We want a crystal with a density of 4.97 g/cm³, to within 0.40 g/cm³, from a list of 11 crystals of two elements. The calculations, with PBE in VASP, go one candidate at a time. To guide the choice, the table below gives the mean atomic mass of each candidate, which is known in advance.

| candidate | structure | mean atomic mass (u) |
|---|---|---|
| Si4Cl | Im-3m | 29.56 |
| SiC | CsCl type | 20.05 |
| Mn3Cu | P-6m2 | 57.09 |
| HfC | Imm2 | 95.25 |
| W2C | cubic Laves | 126.56 |
| Si3Br | Fd-3m | 41.04 |
| ReBi3 | Cu3Au type | 203.29 |
| PC3 | Pm-3n | 16.75 |
| FeO | wurtzite | 35.92 |
| SnH3 | R-3c | 30.43 |
| LiBe4 | Pmmm | 8.60 |

Previous results for crystals of two elements point to a pattern. Those with a higher mean atomic mass tend to have a higher density, and this pattern steers the search.

First in line is W2C, with a result of 12.96 g/cm³. This is too high, so the next candidate should have a lower mean atomic mass: PC3, with 16.75 u. It gives 3.35 g/cm³. Joining the last two results with a straight line points to a mean atomic mass near 35.26 u. The closest remaining candidate is FeO, at 35.92 u, which yields 5.00 g/cm³. The value now falls within the accepted range around the target, so this is the crystal the search was after.